# Searching films with (11-20) faces for a chosen electron affinity

This page tracks a search among 12 films with (11-20) faces. The goal is an electron affinity of 4.7 eV, give or take 0.1 eV. Candidates are calculated one by one with r2SCAN in the unnamed plane-wave code. The geometries come from an earlier relaxation with LDA. Earlier calculations cover the band gap of each candidate. The values are collected in this table.

| candidate | crystal structure | film | band gap (eV) |
|---|---|---|---|
| Hg2AsI(11-20) | R3m | 4.4 Å | 2.4 |
| Al2InBSb4(11-20) | R3m | 8.4 Å | 0.7 |
| MgSiO3(11-20) | R-3 | 9.4 Å | 4.5 |
| Si3Ge3Sn2C2(11-20) | R3m | 3.7 Å | 0.3 |
| MgSnTeS(11-20) | R3m | 10.1 Å | 0.8 |
| Ga2AsP(11-20) | R3m | 3.9 Å | 1.9 |
| MgSnN2(11-20) | R3m | 8.4 Å | 0.5 |
| In4As3N(11-20) | R3m | 4.1 Å | 1.9 |
| SiGe3(11-20) | R3m | 7.9 Å, H-capped | 1.4 |
| Ga5AsP2N2(11-20) | R3m | 5.4 Å | 1.0 |
| Zr2SN2(11-20) | P6_3/mmc | 5.4 Å | 1.7 |
| In2S3(11-20) | R-3 | 9.7 Å | 1.7 |

The choice is guided by earlier results for films with (11-20) faces. They show that a larger band gap mostly comes with a smaller electron affinity.

First up is Hg2AsI(11-20), with an electron affinity of 3.4 eV.

This is too low. So we pick a crystal with a smaller band gap: MgSnN2(11-20), at 0.5 eV. It gives 4.7 eV.

This crystal meets the target of 4.7 eV within the tolerance. We stop here, after two runs.